### A screen of crystals that contain indium by transverse speed of sound

Among 9 crystals that contain indium, one was sought with a transverse speed of sound of 1.69 km/s, within 0.05 km/s. The PBEsol calculations, run in VASP, took one candidate at a time.

The table gives the mean atomic mass of each candidate, known in advance.

```
candidate     structure  mean atomic mass (u)
AlGa2InO6         P-3m1                    38
Al3InSb4          P-4m2                    85
InAgAu     half-Heusler                   140
In4As3P             R3m                    89
In3As2N           I-4m2                    85
AlInSe3             R-3                    76
GaInBi2           P-4m2                   151
Ga4InAs5          I-4m2                    77
AlIn2AsN2          Imm2                    60
```

For crystals that contain indium, earlier results suggested that a higher mean atomic mass usually meant a lower transverse speed of sound, so the search followed that lead.

The search began with Ga4InAs5, which gave 2.68 km/s. That was too high, so the next candidate had a higher mean atomic mass: InAgAu, with 140 u. It gave 0.41 km/s. The result fell short, so a crystal with a lower mean atomic mass came next. In4As3P, at 89 u, gave 2.27 km/s. That was where the search stopped. Both the earlier results and the guiding rule pointed to a mean atomic mass between 89 u and 140 u, but none of the remaining candidates sat in that window. In4As3P had come closest, at 2.27 km/s.